At which biaxial strain in the (001) plane does the minimum optical phonon frequency of RuO2 (rutile) come to 201 cm⁻¹, within 1 cm⁻¹? This is determined with HSE06 in the unnamed code. Calculations are available only at -2.25, -1.5, -0.75 and 0 %.

The calculation at 0 % comes first and gives 205 cm⁻¹. With the first run at an end of the range and its value too high, the remaining candidates all lie on one side. −0.75 % comes next and yields 201 cm⁻¹. This meets the target within tolerance, which ends the search.